Which of 15 crystals that contain zinc has a bulk modulus of 54.6 GPa, within 2.0 GPa? We calculate the bulk modulus with PBEsol+D3(BJ) in SIESTA, one candidate at a time. We already know the formation energy of each candidate from earlier calculations:

| candidate | formation energy (eV/atom) |
|---|---|
| Zn4TeSeS2 (P-42m) | -0.509 |
| Zn4Te2SeS (P-42m) | -0.350 |
| Zn2PBr (P3m1) | -0.253 |
| Zn2HgTe2Se (I-4m2) | -0.177 |
| Zn4CdSe3S2 (I-4m2) | -0.589 |
| CdZnS2 (P-4m2) | -0.754 |
| ZnHgSe2 (P-4m2) | -0.317 |
| MgZnIn4S8 (F-43m) | -0.863 |
| Zn5Te2S3 (I-4m2) | -0.478 |
| Zn4SeS3 (P-43m) | -0.706 |
| ZnSnO3 (R32) | -1.646 |
| Ca2ZnN2 (I4/mmm) | -1.116 |
| MgZnSe2 (P6_3mc) | -0.836 |
| ZnAlAsSe (R3m) | -0.448 |
| Zn4Te3Se (P-43m) | -0.215 |

Earlier results for crystals that contain zinc show that those with a higher formation energy mostly have a lower bulk modulus. We use this to guide the choice.

Our first calculation is for CdZnS2. It gives 87.0 GPa.

The result is too high. We move to a higher formation energy and take ZnHgSe2 (-0.317 eV/atom). It gives 74.6 GPa.

This is too high, so we go to a crystal with a higher formation energy. That is Zn2HgTe2Se, with -0.177 eV/atom. Its result is 53.0 GPa.

The search is over after three runs: this crystal is the one we were looking for.